The aim was to identify the pressure at which Al2CuIr (P4/mmm) has a lattice parameter c of 5.99 Å, within 0.01 Å. To this end, PBE calculations were carried out with CP2K 2026.2. Only the settings 0, 2, 4 and 8 GPa could be sampled in the calculations.

A value of 6.05 Å resulted from the initial run at 0 GPa. The value obtained so far was too high. Since pressure usually shortens the lattice parameters, the search moved to 4 GPa, which gave 5.99 Å. The target of 5.99 Å is thus met within the tolerance, and the search was concluded after two runs.